This search looks for the biaxial strain in the (110) plane that brings the density of FeCoMo4B4 (P4/m) to 8.91 g/cm³, to within 0.02 g/cm³, using MACE-MPA-0 calculations in MACE. Calculations can be performed at -2, -1, 0, +1 and +2 % only.

The first run, at 0 %, gives 8.72 g/cm³.

The result is too low, and because stretching a crystal usually lowers its density, the search moves to -2 %. This run gives 8.91 g/cm³.

This is within the tolerance of the target, and the search ends after two runs.